## Searching crystals that contain tungsten for a target mean nearest-neighbour distance

Among 8 crystals that contain tungsten, you look for a mean nearest-neighbour distance of 2.159 Å, with a tolerance of 0.030 Å. The calculations run one by one in MACE 0.3.16 with MACE-MPA-0. The table gives the mean atomic mass, already known, for every candidate.

| candidate | structure | mean atomic mass (u) |
|---|---|---|
| V2WO8 | Cmm2 | 37.6 |
| HfW4C5 | P-6m2 | 97.4 |
| V2WMo2C5 | R-3m | 53.8 |
| WTeO6 | Fm-3m | 50.9 |
| RuW | Imma | 142.5 |
| CuW3 | Fm-3m | 153.8 |
| W2TeO9 | Cmmm | 53.3 |
| Cr3W4 | C2/m | 127.3 |

The choice follows a trend from earlier results for crystals that contain tungsten. Where the mean atomic mass is higher, the mean nearest-neighbour distance is mostly larger as well. You start with RuW, which gives 2.743 Å. The value is too high. Next is V2WMo2C5, whose mean atomic mass of 53.8 u is lower, and the result is 2.127 Å. To raise the value, you take HfW4C5, with a higher mean atomic mass (97.4 u), and obtain 2.197 Å. The search ends here without a match. The results so far and the rule that guides the search place the mean atomic mass of the wanted crystal between 53.8 u and 97.4 u, but none of the untried candidates lies in that range. The closest result is that of V2WMo2C5, at 2.127 Å.